The share of Ga replaced by Al required for a chosen volume per atom in Ga3Sb3As4P2 (Cm)

The problem is to find the share of Ga replaced by Al at which the volume per atom of Ga3Sb3As4P2 (Cm) reaches 23.588 Å³, within 0.010 Å³. Calculations with PBEsol in Quantum ESPRESSO are used to answer it. The admissible settings for a run are 0, 33.3, 66.7 and 100 %. No other values can be treated.

At 100 %, the initial run gives 23.657 Å³. The first run was made at the extreme setting, and the value obtained is too high. Only settings on one side remain, so 33.3 % is taken next. It gives 23.514 Å³.

From a linear estimate based on the last two runs, the target should be reached at about 68 %. The run at 66.7 %, the nearest possible setting, gives 23.583 Å³. This agrees with the target within the tolerance, and the search concludes.